# Matching a wanted ionisation energy within a set of films that contain aluminium

In this section, 14 films that contain aluminium were searched for one with an ionisation energy of 4.49 eV to within 0.20 eV. The runs were made one after another with PBE in CP2K. The calculations started from structures that had already been relaxed with LDA. Previous calculations supplied the band gap of all candidates, which are set out in the following table.

| candidate | crystal structure | film | band gap (eV) |
|---|---|---|---|
| ScZnAlO4(11-20) | R3m | 8.0 Å | 3.239 |
| NbAlO4(010) | Cmmm | 12.9 Å | 1.538 |
| LuScAl2N4(110) | – | 8 Å, Lu at the surface | 0.664 |
| AlGaInN3(001) | P2_1 | 9.8 Å | 1.728 |
| YScAl2N4(110) | – | 8 Å, Y at the surface | 0.299 |
| GaAlSb2(11-20) | R3m | 8.6 Å | 0.634 |
| Al2InBSb4(11-20) | R3m | 4.2 Å | 1.266 |
| Ga3AlN4(010) | Cm | 6.3 Å | 2.181 |
| GaAlP2(11-20) | P3m1 | 9.6 Å | 1.696 |
| Al2Ga3As2P3(11-20) | R3m | 7.8 Å | 1.166 |
| AlN(10-10) | wurtzite | 10.7 Å | 2.824 |
| Al5SbAs3P(11-20) | R3m | 8.1 Å | 0.924 |
| Al2CO(11-20) | P-6m2 | 5.1 Å | 2.106 |
| Li3AlGa2O6(100) | C2/m | 12.9 Å | 2.231 |

In choosing among the candidates, use was made of earlier results for films that contain aluminium: those with a larger band gap had mostly shown a higher ionisation energy.

The first candidate was Li3AlGa2O6(100), whose ionisation energy came out at 5.25 eV. The value lay above the target. The next candidate therefore had a smaller band gap: GaAlP2(11-20), with 1.696 eV, which gave 5.73 eV. Contrary to the rule of thumb, GaAlP2(11-20) gave a value further from the target. The band gap was thus not the only factor, and the search continued. As the value was above the target, Al5SbAs3P(11-20) was calculated next, having a smaller band gap, 0.924 eV. It gave 5.23 eV. Since the result was too high, the search moved to GaAlSb2(11-20), a crystal with a smaller band gap of 0.634 eV. Its value was 4.62 eV. It was thus the crystal that had been looked for, with a result matching the target of 4.49 eV.